## A screen of crystals that contain bismuth by formation energy

The task is to find, among 10 crystals that contain bismuth, one with a formation energy of -0.634 eV/atom, to within 0.070 eV/atom. Each candidate is calculated separately with r2SCAN+D3(BJ) in GPAW 26.7.0.

The following table collects the mean nearest-neighbour distance of the candidates from earlier calculations.

| candidate | structure | mean nearest-neighbour distance (Å) |
|---|---|---|
| BiTeCl | P6_3mc | 2.985 |
| Bi5SbTe5Se4 | P3m1 | 2.989 |
| In5BiS9 | Cm | 2.554 |
| AgBiF4 | R-3m | 2.348 |
| Hg3Bi2S2Cl8 | C2/m | 2.588 |
| NaBiF4 | R-3m | 2.332 |
| Bi4SeS | P-3m1 | 2.964 |
| BiTeI | P3m1 | 3.117 |
| Bi2S2ICl | Pmn2_1 | 2.747 |
| BiSCl | Pnma | 2.712 |

For crystals that contain bismuth, previous results suggest a simple guide: where the mean nearest-neighbour distance is larger, the formation energy is mostly higher as well. The candidates are picked with this in mind.

The first calculation, for BiSCl, gives a formation energy of -0.857 eV/atom. The result falls short, and the next choice is Bi2S2ICl, whose mean nearest-neighbour distance of 2.747 Å is larger. It yields -0.752 eV/atom. The value is too low. A larger mean nearest-neighbour distance should help, so Bi4SeS (2.964 Å) is next. Its result is -0.190 eV/atom. The search stops here without a result. Applied to the results so far, the rule used in this search narrows the mean nearest-neighbour distance of the wanted crystal to the interval from 2.747 Å to 2.964 Å. No untried candidate lies in that interval. The closest computed value is -0.752 eV/atom, which is that of Bi2S2ICl.